# Film height of WSeS (single layer) as a function of biaxial strain in its plane, and where it meets the target

At what biaxial strain in its plane does the film height of WSeS (single layer) come to 3.25 Å, within 0.01 Å? The runs below, done with r2SCAN in VASP 6.6.1, answer this. I should say that runs are possible at -2.4, -1.2, 0, +1.2 and +2.4 % and at nothing in between.

Starting at 0 %, the result was 3.22 Å.
That is too low, and from one run alone it isn't clear which way to go, so the second run was at +2.4 %. It gave 3.17 Å.
Going by a straight line through the last two points, the target should be reached near −1.4 %. The nearest available setting, −1.2 %, gave 3.25 Å.
This result is close enough to 3.25 Å, so no further runs are needed. The search took three runs in total.